The question is which of 14 crystals of four elements has a formation energy of -0.85 eV/atom, within 0.10 eV/atom. The formation energy is calculated for one candidate at a time with SevenNet-0 in SevenNet. The mean nearest-neighbour distance of each candidate is known from earlier calculations and is listed below.

```json
[
  {"candidate": "Al2Ga5Sb4P3", "structure": "R3m", "mean nearest-neighbour distance (Å)": 2.4888},
  {"candidate": "Al2CoPtRu2", "structure": "P4mm", "mean nearest-neighbour distance (Å)": 2.5122},
  {"candidate": "Mg2Zn2CdO5", "structure": "Cm", "mean nearest-neighbour distance (Å)": 2.0168},
  {"candidate": "CaLaAlO4", "structure": "I4mm", "mean nearest-neighbour distance (Å)": 2.0644},
  {"candidate": "ZrHfSi2O8", "structure": "I-4", "mean nearest-neighbour distance (Å)": 1.7473},
  {"candidate": "NaLiNb2S6", "structure": "R32", "mean nearest-neighbour distance (Å)": 2.4826},
  {"candidate": "TaNbAsP", "structure": "Pm", "mean nearest-neighbour distance (Å)": 2.5477},
  {"candidate": "ZrHfCO", "structure": "P4/mmm", "mean nearest-neighbour distance (Å)": 2.3051},
  {"candidate": "NbInGe2O6", "structure": "Amm2", "mean nearest-neighbour distance (Å)": 1.9412},
  {"candidate": "CoNiMoSi6", "structure": "P3m1", "mean nearest-neighbour distance (Å)": 2.3203},
  {"candidate": "ZrHfTaN3", "structure": "P3m1", "mean nearest-neighbour distance (Å)": 2.2370},
  {"candidate": "Sr2HfPbO6", "structure": "I4/m", "mean nearest-neighbour distance (Å)": 2.2005},
  {"candidate": "InCuIr4O8", "structure": "F-43m", "mean nearest-neighbour distance (Å)": 2.0882},
  {"candidate": "Hf4AlGaC2", "structure": "P-6m2", "mean nearest-neighbour distance (Å)": 2.4529}
]
```

The choice is guided by earlier results for crystals of four elements. In these, crystals with a larger mean nearest-neighbour distance mostly also have a higher formation energy.

1. The calculation for ZrHfCO, the first candidate, gives -1.68 eV/atom.
2. The result is below the target. I turn to a crystal with a larger mean nearest-neighbour distance, Al2CoPtRu2 (2.5122 Å), which gives -0.49 eV/atom.
3. A linear estimate from the last two results gives a mean nearest-neighbour distance of about 2.4495 Å. The closest remaining candidate is Hf4AlGaC2 (2.4529 Å). Its result is -0.75 eV/atom.

So this is the crystal that fits the target of -0.85 eV/atom. The search ends after three runs.